For GeSn (P3m1), the biaxial strain in the (0001) plane is varied until the in-plane stress comes to 1.87 GPa within 0.20 GPa. Method: GFN1-xTB, program: tblite 0.8.0. No settings other than -2, -1, +1 and +2 % can be run.

At +1 %, 0.96 GPa is obtained. Because more stretching needs more tensile stress, and the value obtained so far is too low, the search was moved to +2 %. This run gave 1.93 GPa. This falls within the tolerance, so no further settings were tried.